**Matching a wanted Young's modulus within crystals that contain indium**

The question here is which of 13 crystals that contain indium has a Young's modulus of 69.7 GPa, within 6.0 GPa. We calculate the Young's modulus for one candidate at a time, using MACE-MPA-0 in MACE.

From earlier calculations, the volume per atom of each candidate is already known. The values are listed below.

| candidate | volume per atom (Å³) |
|---|---|
| In4As3P (P-43m) | 28.87 |
| InCuAu2Sn4 (P2/m) | 24.38 |
| Y2Sc4AlInN8 (Fmmm) | 12.15 |
| AlIn3As3N (P3m1) | 24.08 |
| GaIn3As2N2 (P3m1) | 20.81 |
| AlGaIn2As4 (P-42m) | 26.58 |
| Li4GaIn2Sb (R-3m) | 19.30 |
| GaInCu2O4 (P-6m2) | 12.95 |
| AlGa2InO6 (P-3m1) | 11.02 |
| Ti12AlIn3N4 (Im-3m) | 14.70 |
| YSc3In2P5N (C2/m) | 19.10 |
| GaInCu2O4 (P-3m1) | 12.95 |
| LiIn (CsCl type) | 19.54 |

In crystals that contain indium, as earlier results show, the Young's modulus mostly decreases as the volume per atom becomes larger. This served as our guide in the search.

First we calculate In4As3P and obtain 59.7 GPa. The result is below the target. We therefore pick AlGaIn2As4, whose volume per atom is smaller at 26.58 Å³, and obtain 66.6 GPa. This crystal therefore meets the requirement, which completes the search after two runs.